For Zr2Br5Cl3 (P1), we look for the biaxial strain in the (010) plane at which the density comes to 3.64 g/cm³, within 0.01 g/cm³. Each run is a calculation with PBE+D3(BJ) in VASP 6.6.1. Calculations are available only at the following settings: -2.4, -1.2, 0, +1.2 and +2.4 %.

At 0 %, the first calculation gives 3.71 g/cm³. The value so far is too high. Since stretching a crystal usually lowers its density, the next setting should lie on the side this indicates, so we try +1.2 %. It gives 3.64 g/cm³. With this, the target of 3.64 g/cm³ is met within the tolerance, and the search is complete.